We looked for the biaxial strain in the (10-10) plane that brings the strain normal to the plane of Si3Ge7 (R3m) to −1.08 % (tolerance 0.10 %), calculating with GFN1-xTB in tblite 0.8.0. Calculations can only be run at the following settings: -1.6, -0.8, +0.8 and +1.6 %.

We started at −0.8 %, which gives 0.61 %.

The current value is too high. As a crystal that is stretched in a plane usually gets thinner across it, +0.8 % is the sensible next step, and it gives −0.57 %.

A straight line through the last two runs reaches the target at about +1.49 %. The nearest available setting is +1.6 %, which gives −1.12 %.

That falls within the tolerance, which ends the search after three runs.